Among 10 films that contain silicon, a crystal with a density of states near the Fermi level of 0.446 states/eV per atom, within 0.030 states/eV per atom, was sought. Candidates were calculated one after another with PBE in VASP. Earlier calculations had provided the mean nearest-neighbour distance for every candidate. These values are given in the following table.

\begin{tabular}{lrrr}
\hline
candidate & crystal structure & film & mean nearest-neighbour distance (Å) \\
\hline
TiTaSi2(11-20) & R-3m & 3.6 Å & 2.450 \\
TiTa2Si6(001) & C222 & 6.6 Å & 2.584 \\
WSiN2(11-20) & P3m1 & 7.2 Å & 1.838 \\
ScTaRu2Si2(100) & Pmn2\_1 & 4.0 Å & 2.473 \\
Co2NiSi6(10-10) & P-3m1 & 9.8 Å & 2.298 \\
Rh3IrSi4(010) & – & 9 Å, Ir at the surface & 2.384 \\
CoNi2Si6(10-10) & P-3m1 & 13.2 Å & 2.302 \\
PrAg2Si2(100) & I4/mmm & 4.2 Å & 2.571 \\
Ni2HgSi(110) & P4/mmm & 8.1 Å & 2.435 \\
Ni2SiGe(100) & Pmn2\_1 & 3.4 Å & 2.226 \\
\hline
\end{tabular}

In selecting candidates, I relied on the trend found earlier for films that contain silicon: those with a larger mean nearest-neighbour distance mostly showed a higher density of states near the Fermi level.

Starting with TiTaSi2(11-20), the density of states near the Fermi level was found to be 0.636 states/eV per atom. Since the result was too high, the next candidate was chosen with a smaller mean nearest-neighbour distance. This was CoNi2Si6(10-10) (2.302 Å), which gave 0.315 states/eV per atom. A straight line through the last two results placed the target at a mean nearest-neighbour distance of about 2.362 Å. Of the remaining candidates, Rh3IrSi4(010) came nearest, with 2.384 Å, and gave 0.293 states/eV per atom. Contrary to the rule of thumb, Rh3IrSi4(010) moved the result away from the target. The mean nearest-neighbour distance evidently did not decide the outcome on its own, and the search went on. Since the result was too low, the next candidate was chosen with a larger mean nearest-neighbour distance. This was Ni2HgSi(110) (2.435 Å), which gave 0.430 states/eV per atom. This was the crystal that had been sought, and the search ended there.